Which of the crystals that contain lithium has the wanted minimum direct gap

Among 11 crystals that contain lithium, one with a minimum direct gap of 0.563 eV, within 0.070 eV, is sought. Calculations with PBE in FLEUR are run one candidate at a time.

The table below gives the mean atomic mass of each candidate, which is already known.

```
candidate         structure  mean atomic mass (u)
LiCdF3     cubic perovskite                    35
LiRhO2                Fd-3m                    35
LiYTeSe                P3m1                    76
LiAgF2                 P3m1                    38
LiMg6InO8            P4/mmm                    25
K5LiF6                P-3m1                    26
LiInTeSe               P3m1                    82
LiNbS2             P6_3/mmc                    41
Li3Bi              P6_3/mmc                    57
Li4AgF5                R-3m                    23
LiAg3Cl4               C2/m                    59
```

We choose candidates using a trend in earlier results for crystals that contain lithium. In these, the minimum direct gap is mostly smaller when the mean atomic mass is higher.

The first candidate is LiNbS2. Its minimum direct gap comes out at 1.562 eV. The value exceeds the target. Li3Bi, whose mean atomic mass is higher at 57 u, is calculated next. It gives 0.831 eV. A straight line through the last two points suggests a mean atomic mass of about 63 u. The candidate left that comes nearest is LiAg3Cl4, with 59 u. It gives 1.491 eV. This goes against the rule of thumb. LiAg3Cl4 moved the result away from the target, so other factors besides the mean atomic mass matter. The search continues. Since the value is too high, we move to a higher mean atomic mass. The candidate is LiYTeSe (76 u), which gives 1.864 eV. Against the rule of thumb, LiYTeSe gives a value further from the target. The mean atomic mass does not tell the whole story. We continue. Since the value is too high, we move to a higher mean atomic mass. The candidate is LiInTeSe (82 u), which gives 0.545 eV. This is the crystal we were looking for. No more candidates are needed.